Objective: a longitudinal speed of sound of 6.027 km/s ± 0.100 km/s among 14 crystals of space group C2/m. Method: rigid-ion Morse in LAMMPS, one candidate per run.

For each candidate, the mean nearest-neighbour distance from earlier calculations is as follows.

```
candidate     mean nearest-neighbour distance (Å)
MgZnSiO4                                   1.7437
Mg4ZnO5                                    2.1052
BaCa3O4                                    2.4041
MgTiO3                                     1.8912
Mg4ZrGeO8                                  1.9582
Al4SnO8                                    1.7914
Mg6ZnO7                                    2.1079
BaZr2O5                                    2.1456
Sr4GeSnO8                                  2.1056
SrCa4O5                                    2.3861
Sr3Ca2O5                                   2.4575
Mg2Zn2SiSnO8                               1.9140
Ca2ZrTiO6                                  2.0451
Sc2Si2O7                                   1.6952
```

Earlier results for crystals of space group C2/m show that those with a larger mean nearest-neighbour distance mostly have a lower longitudinal speed of sound. This guides the choice of candidates.

The search begins with Mg6ZnO7, for which the result is 8.713 km/s. Too high. Moving to a larger mean nearest-neighbour distance, Sr3Ca2O5 (2.4575 Å) is calculated and yields 5.856 km/s. Fitting a straight line to the last two results gives a mean nearest-neighbour distance near 2.4366 Å. BaCa3O4, with 2.4041 Å, is closest among those left and returns 6.034 km/s. The search ends here with this crystal. Total: three runs.